Target bulk modulus among crystals that contain cadmium

Target: a bulk modulus of 67 GPa ± 1 GPa, sought among 12 crystals that contain cadmium. Each candidate is a separate PET-OMAD-S calculation in UPET. The table below lists the volume per atom of each candidate, taken from earlier calculations.

```
candidate        structure  volume per atom (Å³)
CdPbS2                R-3m                 22.54
ZnCd2HgSe2S2          Aem2                 24.98
CdAgSb        half-Heusler                 23.43
Zn2CdS3               P3m1                 20.97
Na2Cd3Se2S2           Cmm2                 26.03
Cd4SeS3              P-43m                 25.55
TiCdAs2                R3m                 24.06
TiZnCdSe4              I-4                 25.29
MgCdSe2               P3m1                 27.17
BeCd3TeSe3            P3m1                 26.60
Mg2Cd2HgSe4S            Pm                 26.72
Cd3TeSeS              Imm2                 28.84
```

The choice was guided by earlier results for crystals that contain cadmium: where the volume per atom is larger, the bulk modulus is mostly lower.

Mg2Cd2HgSe4S is calculated first and gives 50 GPa.

To bring the value up, a candidate with a smaller volume per atom is needed. CdAgSb, whose volume per atom is 23.43 Å³, gives 68 GPa.

Target reached: CdAgSb gives 68 GPa, after two runs in total.